Search over share of In replaced by Sc for a specified maximum zone-centre vibration frequency of GaIn3O6 (R3)

At what share of In replaced by Sc does GaIn3O6 (R3) have a maximum zone-centre vibration frequency of 641.05 cm⁻¹, within 2.00 cm⁻¹? This is determined by calculation, using PBEsol in VASP. Runs are limited to 0, 33.3, 66.7 and 100 %, and no intermediate settings are available.

We began at 0 %, which gives 607.93 cm⁻¹. Because the first setting was at the edge of the range and its value was too low, the remaining settings all lie in one direction. 66.7 % follows and returns 633.44 cm⁻¹. The last two runs, joined by a straight line, point to about 87 %. The run at 100 %, the nearest available, gives 641.91 cm⁻¹. The value falls within tolerance, which concludes the search after three runs.